At which strain along [110] under uniaxial stress does the density of NiCu2Ag (I-4m2) come to 9.728 g/cm³, within 0.007 g/cm³? This is determined with r2SCAN in VASP. The accessible settings are limited to -2.4, -1.2, 0, +1.2 and +2.4 %.

The first run, at 0 %, gives 9.649 g/cm³. The value so far is too low. Since stretching a crystal usually lowers its density, the next setting is -1.2 %, which gives 9.685 g/cm³. A linear estimate from the last two runs puts the target at about -2.6 %. The nearest setting available is -2.4 %, which gives 9.726 g/cm³. The target of 9.728 g/cm³ is thus met within tolerance, after three runs.